# A target effective electron mass among crystals that contain copper

Using LDA in SIESTA, we calculate the effective electron mass of 9 crystals that contain copper one after the other until one of them comes within 0.01 mₑ of 1.70 mₑ. All structures used here were first relaxed with HSE06. The candidates and their band gap, as known from earlier calculations, are these:

| candidate | structure | band gap (eV) |
|---|---|---|
| CuAgSb2S4 | Pmn2_1 | 0.817 |
| AlGaCu2Se4 | I-4 | 0.595 |
| CuAg3Sb4S8 | Pm | 0.902 |
| YCu3Bi2O6 | C2/m | 1.648 |
| GaCuS2 | I-42d | 1.031 |
| Cu4SiGeS6 | P1 | 0.762 |
| Cu3AgSb4S8 | Pm | 0.785 |
| CuSbS2 | Pnma | 0.799 |
| ZnGa2CdCu2S6 | P1 | 0.511 |

In crystals that contain copper, as earlier results show, the effective electron mass is mostly larger when the band gap is larger. This served as our guide in the search.

The search begins with ZnGa2CdCu2S6. Its effective electron mass is 0.12 mₑ. To bring the value up, we take YCu3Bi2O6, which has a larger band gap (1.648 eV). This gives 1.70 mₑ. This is within the tolerance of the target value, so this crystal is the one we wanted and no further candidates need to be checked.